### Search over biaxial strain in the (001) plane for a target in-plane stress in SrZn2Ge2 (I4/mmm)

To find the biaxial strain in the (001) plane at which the in-plane stress of SrZn2Ge2 (I4/mmm) comes to 1.1 GPa within 0.2 GPa, we ran r2SCAN calculations in VASP 6.6.1. Only the settings -2, -1, +1 and +2 % were available for the runs.

A first run was made at −2 % and gave −2.5 GPa. Because more stretching needs more tensile stress and the last result was too low, the next setting followed directly: −1 %. Its run gave −1.2 GPa. The last two runs, joined by a straight line, pointed to about +0.8 %. The next run was at +1 %, the nearest available setting, and gave 1.1 GPa. This was within the tolerance, so the search ended after three runs.